This search asks at which biaxial strain in the (001) plane the minimum direct gap of GaCuPCl (I2_12_12_1) reaches 0.91 eV, within 0.01 eV. PBEsol calculations in GPAW answer it. The calculations start from structures already relaxed with PBE. The data set contains runs at -1.5, -1, -0.5 and 0 % only.

We start at 0 % and obtain 0.96 eV. A value that is too high at the outermost setting leaves only one direction open. The search therefore tries -0.5 % next and obtains 0.91 eV. This lies within the tolerance, so the search stops.